The uniaxial stress of CsSc3Au2Te6 (C2/m) should come to 0.71 GPa, within 0.07 GPa. The question is which strain along [010] under uniaxial stress achieves this. Runs with LDA in VASP are used to find out. The search is limited to -1.5, -0.75, +0.75 and +1.5 %. Runs cannot be made at any other setting.

The search starts at +0.75 %. The result is 0.35 GPa.

So far the result is too low. Since more stretching needs more tensile stress, the search moves to +1.5 %. That run gives 0.69 GPa. That is close enough to 0.71 GPa. No further runs are needed.